**A target transverse speed of sound among crystals of three elements**

Goal: a transverse speed of sound of 1.91 km/s, within 0.08 km/s, among 10 crystals of three elements. Method: PET-OMAD-S in UPET 0.3.1, applied to one candidate after another. The following table lists the volume per atom of the candidates. All values come from earlier calculations.

```
candidate,volume per atom (Å³)
NaAgCl2 (P-3m1),21.067
Ti2PtW (P4/mmm),15.220
NaAlSi (P4/nmm),20.545
Pb5SeS4 (I4/mmm),26.288
B3Sb2As (P3m1),16.388
HfTa5C6 (P-3m1),11.123
Ru2SiGe (P2_1),13.462
TaNb3Bi4 (Pmm2),22.435
TiTa2Al9 (C2/m),15.571
TaNbP2 (P-6m2),15.488
```

Among crystals of three elements, a larger volume per atom mostly goes with a lower transverse speed of sound. Earlier results show this. It guides which candidate to try next. First candidate: NaAlSi, with a transverse speed of sound of 3.20 km/s. The result is too high. Pb5SeS4 has a larger volume per atom, namely 26.288 Å³. It comes out at 1.76 km/s. The result is too low. TaNb3Bi4 has a smaller volume per atom, namely 22.435 Å³. It comes out at 1.88 km/s. The target was 1.91 km/s. This crystal meets it, so the search stops here.